Among 9 films that contain indium, we want the one whose surface energy lies within 0.1 J/m² of 1.3 J/m². We calculate the surface energy for one candidate at a time with PET-OMat-S, using UPET 0.3.1. Previous calculations provide the mean nearest-neighbour distance for every candidate:

```
candidate        crystal structure    film  mean nearest-neighbour distance (Å)
ScInN2(010)                 Pmc2_1  12.2 Å                                 2.10
In3Cd(0001)               P6_3/mmc  10.8 Å                                 3.29
GaIn3Sb4(010)                   Cm   9.3 Å                                 2.78
In3Sb2As(100)                I-4m2   9.2 Å                                 2.77
GaIn4P5(100)                  Imm2   8.2 Å                                 2.48
InNiCu(11-20)                 P3m1   4.3 Å                                 2.56
LiInTe2(110)                 I-42d   9.2 Å                                 2.75
InSe(110)                rock salt  10.5 Å                                 2.86
Al4InAs2P3(010)                 Cm   4.0 Å                                 2.36
```

Among films that contain indium, a larger mean nearest-neighbour distance has mostly gone with a lower surface energy in earlier results, and this guides which candidate to try next.

Starting with Al4InAs2P3(010), we obtain 0.6 J/m². Too low. We move to a crystal with a smaller mean nearest-neighbour distance, namely ScInN2(010) (2.10 Å), which gives 1.3 J/m². That meets the requirement, and this crystal is the one the search was after. The search took two runs.